Solving for the thickness of a film with (110) faces at which YScN2 (P4/mmm) reaches a target ionisation energy

The thickness of a film with (110) faces is varied for YScN2 (P4/mmm). The aim is an ionisation energy of 3.435 eV, with a tolerance of 0.020 eV. VASP 6.6.1 computes each run with r2SCAN+rVV10. The structures used here come from a relaxation with PBE. Only the following settings can be computed: 4.7, 7.1, 9.5 and 11.8 Å.

We start at 4.7 Å. The result is 3.029 eV. An extreme setting was tried first. The value there is too low. Only one direction is left open. Setting 7.1 Å is run next. It yields 3.358 eV. This moved toward the target but did not reach it. The next setting is 9.5 Å, beyond the last. It yields 3.359 eV. The direction was right, the step too short. We go on to 11.8 Å. The value is 3.423 eV. This is within the tolerance. The search ends.